GaInO3 (R3c): choice of biaxial strain in the (11-20) plane for a target in-plane stress

At what biaxial strain in the (11-20) plane does the in-plane stress of GaInO3 (R3c) reach 2.386 GPa, within 0.500 GPa? Calculations with LDA in CP2K 2026.2 answer this. The choice of setting is limited to -1.6, -0.8, +0.8 and +1.6 %.

First run: 4.408 GPa at +1.6 %.

The last result was too high. The choice of the next setting follows from the fact that more stretching needs more tensile stress. That setting is +0.8 %. It yields 2.292 GPa.

This lies close enough to the target of 2.386 GPa. The search stops after two runs.